The question is which of 9 crystals that contain zinc has a formation energy of −2.7310 eV/atom, to within 0.0800 eV/atom. We answer it with PBE calculations in VASP 6.6.1, one candidate at a time.

The following table gives the mean nearest-neighbour distance of each candidate as obtained in earlier calculations.

| candidate | mean nearest-neighbour distance (Å) |
|---|---|
| Zn2SnPCl3 (P4/mmm) | 2.663 |
| Zn5TeSe2S2 (I-4m2) | 2.453 |
| Sr4MgZnB4O12 (C2/m) | 1.675 |
| Mg3Zn2CdO6 (Cm) | 2.009 |
| Mg2ZnCdO4 (R3m) | 2.174 |
| Mg3ZnO4 (Pm-3m) | 2.136 |
| Zn6AlSn (R-3m) | 2.666 |
| LiCe2ZnIn2 (P-6m2) | 2.886 |
| Mg2ZnCd3Se5S (P3m1) | 2.581 |

In earlier results for crystals that contain zinc, the formation energy is mostly higher where the mean nearest-neighbour distance is larger. This guides which candidate we examine next.

1. We start with LiCe2ZnIn2, whose formation energy comes out at −0.2964 eV/atom.
2. The value exceeds the target, and we choose Mg3Zn2CdO6, whose mean nearest-neighbour distance is smaller at 2.009 Å. It gives −1.9623 eV/atom.
3. To bring the value down, we select Sr4MgZnB4O12, whose mean nearest-neighbour distance of 1.675 Å is smaller, and obtain −2.6759 eV/atom.

This crystal is the one sought, and the search ends.